# Target density: a search among crystals of two elements

We are looking among 15 crystals of two elements for one with a density of 2.644 g/cm³, give or take 0.200 g/cm³. Candidates are calculated one by one with PET-MAD-S 1.6+D3(BJ) in UPET. Here is the known mean atomic mass for every candidate.

| candidate | structure | mean atomic mass (u) |
|---|---|---|
| Li2S | antifluorite | 15.3 |
| InS | C2/m | 73.4 |
| AgI | rock salt | 117.4 |
| InSe | C2/m | 96.9 |
| Ca2Ge | Pnma | 50.9 |
| Li2Te | antifluorite | 47.2 |
| As2S3 | R-3m | 49.2 |
| ZrBr4 | P2/c | 82.2 |
| LiCl | wurtzite | 21.2 |
| SiC | P6_3mc | 20.0 |
| Na2Se | antifluorite | 41.7 |
| PbI2 | R-3m | 153.7 |
| HgSe | P3_221 | 139.8 |
| Mg3As2 | P-3m1 | 44.6 |
| HgS | zinc blende | 116.3 |

Among crystals of two elements, those with a higher mean atomic mass mostly have a higher density as well, judging by earlier results. That shapes which candidate we try. We start with InSe. Its density is 5.986 g/cm³. Too high. Next is LiCl, whose mean atomic mass is lower at 21.2 u, and it gives 1.764 g/cm³. From the last two runs, a linear estimate suggests a mean atomic mass near 37.0 u. Na2Se is closest among the rest at 41.7 u, and it comes out at 2.752 g/cm³. That matches the target of 2.644 g/cm³, and the search ends with this crystal.